**Finding the share of Sb replaced by P at which GaSb (zinc blende) reaches a target volume per atom**

The question is which share of Sb replaced by P gives GaSb (zinc blende) a volume per atom of 30.23 Å³, with a tolerance of 0.50 Å³. PBE calculations in ABINIT 10.8.3 settle it. Only the settings 0, 25, 50, 75 and 100 % are available for calculation, and no values in between can be run.

The search begins at 25 %, with a result of 27.51 Å³.

That is too low, and one run does not show which way to go, so a second run follows at 0 %. It gives 30.00 Å³.

Since the result is within the tolerance, the search ends.